The question here is at which biaxial strain in the (10-10) plane the minimum optical phonon frequency of Sc (hcp) reaches 131.2 cm⁻¹, within 0.4 cm⁻¹. I answer it with calculations using PBEsol in the unnamed code. The calculations can be set up at 0, +0.75, +1.5 and +2.25 %, and at no other settings.

The first run, at 0 %, gives 136.7 cm⁻¹. The starting point was the extreme setting, and the value it produced was too high. Because no setting lies further out, the remaining candidates are all on one side. Running +0.75 % gives 134.0 cm⁻¹.

A straight line through the last two runs reaches the target at about +1.53 %. The nearest available setting is +1.5 %, which gives 131.3 cm⁻¹. The result is within the tolerance, so no further runs are needed. The search took three runs in total.